Finding the thickness of a film with (11-20) faces that gives CoCu2Ag (P-6m2) a chosen surface energy

Our target is a surface energy of 1.404 J/m² for CoCu2Ag (P-6m2), with a tolerance of 0.007 J/m². The setting we vary is the thickness of a film with (11-20) faces, and each run uses EAM in LAMMPS. The available settings are 3.9, 5.2, 6.5 and 7.8 Å. Calculations at any other setting cannot be requested.

At 5.2 Å, the first calculation gives 1.463 J/m². The result lies above the target. A second run at 6.5 Å is needed to find the direction, and it gives 1.438 J/m².

The last step went the right way but not far enough, so the next run is at 7.8 Å, further on. It gives 1.409 J/m². That is close enough to 1.404 J/m² to fall within the tolerance, and the search stops after three runs.